Which biaxial strain in the (001) plane gives Hf8C3N3 (C2/m) the wanted strain normal to the plane

For Hf8C3N3 (C2/m), the biaxial strain in the (001) plane giving a strain normal to the plane of 0.848 % within 0.100 % is sought by calculation (PBEsol, VASP). Available settings for the runs: -2, -1, +1 and +2 %. No other values can be run.

Initial setting -2 %. Result: 1.562 %. So far the value is too high. The next run uses -1 %, chosen because a crystal that is stretched in a plane usually gets thinner across it. It gives 0.785 %. That meets the target 0.848 % within tolerance. Search stopped after two runs. The interpolated setting for exactly 0.848 % is about -1.08 %.